Here we search among crystals. There are 9 crystals that contain calcium to choose from. We want an elastic constant C13 of 52.3 GPa (within 2.0 GPa). Each calculation uses the unnamed code with r2SCAN and covers one candidate. Earlier calculations give the volume per atom of each candidate. They are listed below.

| candidate | structure | volume per atom (Å³) |
|---|---|---|
| SrCaO2 | P4/mmm | 15.589 |
| BaSr2CaSb2O | I4mm | 31.349 |
| CaSnO2 | P4mm | 17.825 |
| CaPd5 | P6/mmm | 17.901 |
| SrCaF4 | P4/mmm | 14.782 |
| CaZnO2 | P-6m2 | 13.861 |
| Ca4BiPO | I4mm | 24.388 |
| BaCaHf2O6 | P4/mmm | 14.086 |
| SrCaTe2 | P4/mmm | 35.207 |

We can use a trend seen in crystals that contain calcium. Those with a larger volume per atom mostly have a lower elastic constant C13.

The first candidate is CaSnO2. Its elastic constant C13 comes out at 17.4 GPa. Since the value is too low, a crystal with a smaller volume per atom is chosen next. This is BaCaHf2O6, with 14.086 Å³, and it gives 79.3 GPa. Draw a straight line through the last two results. It puts the target at a volume per atom of about 15.717 Å³. Of the candidates left, SrCaO2 comes nearest, at 15.589 Å³. It gives 53.3 GPa. This crystal meets the target, 52.3 GPa, and we stop after three runs.